**A search over thickness of a film with (110) faces for a given net spin moment per atom in Co2Cu (I4/mmm)**

At what thickness of a film with (110) faces does the net spin moment per atom of Co2Cu (I4/mmm) come to 1.232 μB, within 0.004 μB? Calculations with PBE in SIESTA will settle this. The calculations are limited to a fixed set of settings, namely 3.6, 5.4, 7.2 and 9 Å, and no values in between are available.

Starting at 7.2 Å, we find 1.147 μB. That is too low, and from one run we cannot tell which way to go. So we try 3.6 Å as well, which gives 1.231 μB. That meets the tolerance, and we can stop after two runs.